Target for TaNbO5 (Pm): a minimum direct gap of 2.58 eV, within 0.01 eV. I vary the strain along [100] under uniaxial stress and calculate each setting with rev-vdW-DF2 in CP2K. The structures were relaxed beforehand with PBEsol, not with the method used here. I can only run the calculations at -1, 0, +1 and +2 %.

I start at -1 %, which gives 2.46 eV. Result of the first run too low, and that run used the extreme setting at its end of the range. So I can only move one way. 0 % gives 2.50 eV. Drawing a straight line through the last two results, I expect the target near +2.0 %. I run the closest setting, +2 %, and get 2.71 eV. Taking the last two points as a straight line puts the target at roughly +0.8 %, so I go to +1 %, the nearest setting. It gives 2.58 eV. Close enough to 2.58 eV. I stop the search after four runs.

The table below gives every run in the order it was made.

```
strain (%)  minimum direct gap (eV)
-1                             2.46
0                              2.50
2                              2.71
1                              2.58
```